Searching crystals of space group P-6m2 that contain arsenic for a wanted density of states near the Fermi level

We're looking through 10 crystals of space group P-6m2 that contain arsenic for a density of states near the Fermi level of 0.17 states/eV per atom, with a tolerance of 0.03 states/eV per atom. The density of states near the Fermi level of each candidate is calculated with PBEsol in GPAW 26.7.0 as we go.

So we start from what earlier calculations give for the mean nearest-neighbour distance of each candidate:

```
candidate   mean nearest-neighbour distance (Å)
Ni2AsP                                    2.354
Cd4CuAs3                                  2.727
CuHg4As3                                  2.741
NaSn2AsBr2                                2.933
Ca3VAs2C                                  2.565
Fe2AsBr                                   2.414
Cu3AsP                                    2.254
Cd4As2Se                                  2.567
TaWMo2As4                                 2.468
La2AlAs3                                  2.905
```

Going by earlier results for crystals of space group P-6m2 that contain arsenic, those whose mean nearest-neighbour distance is larger mostly have a density of states near the Fermi level that is lower. That steers the next pick.

First up is TaWMo2As4, at 1.03 states/eV per atom. The result exceeds the target, and the search turns to a larger mean nearest-neighbour distance. The choice is La2AlAs3, at 2.905 Å, which yields 0.51 states/eV per atom. That is too high, so a crystal with a larger mean nearest-neighbour distance comes next: NaSn2AsBr2, with a mean nearest-neighbour distance of 2.933 Å. It gives 0.13 states/eV per atom. Between 2.905 Å and 2.933 Å: that's the mean nearest-neighbour distance the wanted crystal should have, judging by the results and the rule we followed. Unfortunately, none of the untried candidates has a mean nearest-neighbour distance in that interval, so there's nothing left to pick. Of the three runs we made, the one that got nearest was for NaSn2AsBr2, at 0.13 states/eV per atom.